This section determines, by rev-vdW-DF2 calculations in CP2K, the strain along [110] under uniaxial stress for which the band gap of HfSnO4 (P-42_1m) is 2.524 eV, within 0.010 eV. Before these calculations, the structures had been relaxed with r2SCAN. Calculations can be carried out only at the following settings: -3, -1.5, 0, +1.5 and +3 %.

The initial run is made at 0 % and gives 2.595 eV. Since the value is too high and its dependence on the setting is not yet known, a further run is made at +1.5 %. It gives 2.518 eV.

This result lies within the tolerance, and the search ended. An interpolation between the runs gives about +1.38 % for exactly 2.524 eV.